The aim was a bulk modulus of 25.7 GPa for CsF (rock salt), with a tolerance of 0.4 GPa, reached by varying the share of Cs replaced by K. All runs were done in Quantum ESPRESSO at the PBEsol level. Runs were available for 0, 25, 75 and 100 %, and only for these.

At 75 %, the starting point, the result was 30.4 GPa. The value was above the target. With one run only the direction was unknown, so 0 % was tried next, giving 25.7 GPa. The search ended here, since the result was within the tolerance.